This section searches 11 single layers for an ionisation energy of 6.8 eV within 0.1 eV, calculating one candidate at a time with vdW-DF-cx in Quantum ESPRESSO. All calculations use structures relaxed beforehand with PBE. For each candidate, the table below gives the band gap obtained in previous calculations.

| candidate | band gap (eV) |
|---|---|
| GeSe | 1.17 |
| Ge4Te3Se | 0.92 |
| Y2Te3 | 1.20 |
| HfS2 | 1.32 |
| BiSbTe2Se | 0.71 |
| ScSbTe2Se | 0.96 |
| GeTe | 0.87 |
| Hf2SeS3 | 0.95 |
| Hf2Se3S | 0.67 |
| Ge4TeSe3 | 1.03 |
| Y2Se3 | 2.09 |

For single layers, previous calculations indicate that the ionisation energy is mostly higher where the band gap is larger. The candidates are selected on this basis.

The search begins with Hf2SeS3. Its ionisation energy is 6.2 eV. This is too low, so a crystal with a larger band gap is taken next: Y2Te3, with a band gap of 1.20 eV. It gives 5.9 eV. Against the expected tendency, Y2Te3 lies further from the target than the previous candidate. The band gap is thus not the only factor, and the search goes on. Being below the target, the result points to a crystal with a larger band gap. For HfS2, with 1.32 eV, the calculation gives 6.5 eV. The result falls short of the target. The next candidate is therefore Y2Se3, whose band gap is larger at 2.09 eV. Its result is 6.8 eV. The crystal thus meets the target of 6.8 eV, and no further candidate is examined.